The aim is to find the share of Te replaced by Se that gives AlAgSiTe4 (I-4) a formation energy of -0.34 eV/atom, to within 0.02 eV/atom. We run calculations with PET-OMAD-S in UPET 0.3.1 to find it. The runs are limited to 0, 25, 50, 75 and 100 %.

We start at 75 %. The result is -0.42 eV/atom. The value is too low. With only one run, we do not know which direction helps. We try 100 % next and get -0.51 eV/atom. We draw a straight line through the last two results. It meets the target at about 53 %. So we run at 50 %, the closest available setting, and get -0.33 eV/atom. This meets the target. The setting is 50 %, and the value is -0.33 eV/atom. The search took three runs.